### Band gap of CdTe (zinc blende) as a function of thickness of a film with (110) faces

Goal of this search: a band gap of 2.82 eV for CdTe (zinc blende), with a tolerance of 0.02 eV. The setting varied is thickness of a film with (110) faces. Calculations use PBE0@PBE in GPAW. Each crystal structure was first relaxed with PBE, then used in these calculations. For this search, the available settings are 7, 9.4, 11.7 and 14 Å. Values in between cannot be calculated.

Run one is at 11.7 Å. It yields 2.57 eV.

That is too low. One run does not show which way to go. So a second run follows at 14 Å. It gives 2.47 eV.

This step made things worse. A run on the other side, at 9.4 Å, gives 2.72 eV.

Still short of the target. Going further, to 7 Å, gives 2.83 eV.

Close enough. The target of 2.82 eV is reached, and the search ends after four runs.